Target: an effective electron mass of 0.50 mₑ, within 0.01 mₑ. Candidates: 9 crystals of space group F-43m that contain oxygen. Method: r2SCAN in VASP, one calculation at a time. A relaxation with PBEsol preceded these calculations. Earlier calculations give the band gap of each candidate:

```
candidate,band gap (eV)
MgZnAl4O8,5.221
HgSO4,2.311
BaSrTiPbO6,2.086
HfZn4SnO8,1.629
Li5PO,1.278
SnSiO4,3.703
CaScPbBiO6,2.705
CaMgCr4O8,2.093
BaNaTiBiO6,1.034
```

Earlier data on crystals of space group F-43m that contain oxygen help here. Those with a larger band gap tend to have a larger effective electron mass. So the band gap points to the next candidate.

For HfZn4SnO8, the first candidate, the calculation gives 0.25 mₑ.

The result is below the target. So the next pick is CaScPbBiO6, with a larger band gap of 2.705 eV. It gives 0.49 mₑ.

The tolerance is met, so this is the crystal we wanted.